The target is a band gap of 6.65 eV, within 0.20 eV, among 14 crystals of four elements. Calculations with GLLB-SC in GPAW were done for one candidate at a time. Prior to the calculations reported here, each structure was relaxed with PBE.

Below is a table of the candidates with their mean atomic mass, which is already known.

| candidate | mean atomic mass (u) |
|---|---|
| Y6ScGaN8 (C2/m) | 48 |
| K2Li3GaO4 (P2_1/c) | 23 |
| AlGa2SbAs2 (Imm2) | 73 |
| Sr2TaAlO6 (Fm-3m) | 48 |
| Ga5InAs3P3 (P31m) | 65 |
| Ca4AsPI2 (C2/m) | 65 |
| SiGe4SnN8 (I-4) | 39 |
| K2TaNbO6 (Fm-3m) | 45 |
| MgZnHgTe3 (P3m1) | 112 |
| MgCd2SeS2 (P3m1) | 65 |
| Ca2Mg4Bi3Sb (Cm) | 93 |
| GaInAsP (R3m) | 73 |
| ZrHf2SiO8 (Cm) | 50 |
| Ge2SnTe2Se (Cm) | 100 |

Among crystals of four elements, previous results show that the band gap is mostly smaller where the mean atomic mass is higher, so the choice was guided by the mean atomic mass.

The search started with Ca4AsPI2, giving a band gap of 3.16 eV. As this is too low, a crystal with a lower mean atomic mass was needed, and K2Li3GaO4, at 23 u, gives 6.82 eV. Since this is within the tolerance, the search ended here with the crystal that was being looked for, having needed two runs.